## Which of the sheets that contain sulfur reaches a target minimum direct gap

Which of 15 sheets that contain sulfur has a minimum direct gap of 1.594 eV, within 0.060 eV? We calculate the minimum direct gap candidate by candidate with LDA in GPAW 26.7.0.

We take the mean nearest-neighbour distance of each candidate from earlier calculations and collect it in the table below.

| candidate | form | mean nearest-neighbour distance (Å) |
|---|---|---|
| ZrHfSeS3 | single layer | 2.53 |
| Cu2WS4 | single layer | 2.23 |
| HfSn2Se5S | single layer | 2.61 |
| SnBiSbS4 | single layer | 2.73 |
| In2SeS | parallel, S over Se | 2.55 |
| GeSb2Te2S2 | single layer | 2.75 |
| Al4Te2SeS | single layer | 2.44 |
| WS2 | turned 180°, S over W | 2.38 |
| In4TeSeS2 | single layer | 2.55 |
| GeS | single layer | 2.37 |
| SnS2 | turned 180°, S over Sn | 2.55 |
| Bi3SbS6 | single layer | 2.69 |
| Sn2SeS | single layer | 2.61 |
| MoS2 | 4 layers | 2.38 |
| GeBi2Te2S2 | single layer | 2.80 |

Among sheets that contain sulfur, a larger mean nearest-neighbour distance has mostly gone together with a smaller minimum direct gap in earlier results, and the search makes use of this. The first candidate is Bi3SbS6, and its minimum direct gap comes out as 1.136 eV. Since the result is too low, we go to a smaller mean nearest-neighbour distance: In2SeS, at 2.55 Å, gives 1.414 eV. A straight line through the last two results puts the target at a mean nearest-neighbour distance of about 2.46 Å. Among the remaining candidates Al4Te2SeS comes nearest (2.44 Å), and it gives 1.596 eV. This crystal is the one the search looks for, and the search ends after three runs.